# Target density of Al5Cu3 (Pm): search over biaxial strain in the (001) plane

For Al5Cu3 (Pm), the biaxial strain in the (001) plane is to be found at which the density equals 4.76 g/cm³ to within 0.01 g/cm³. The question is answered by calculations with PBE, using GPAW 26.7.0. No settings other than -3.6, -2.4, -1.2 and 0 % were considered in the calculations.

The first run, at 0 %, gives 4.67 g/cm³. The next run used -2.4 %, which gave 4.76 g/cm³. This setting was chosen on the side indicated by physics, since stretching a crystal usually lowers its density and the preceding value was too low. This value lies within the tolerance, so the search was concluded after two runs.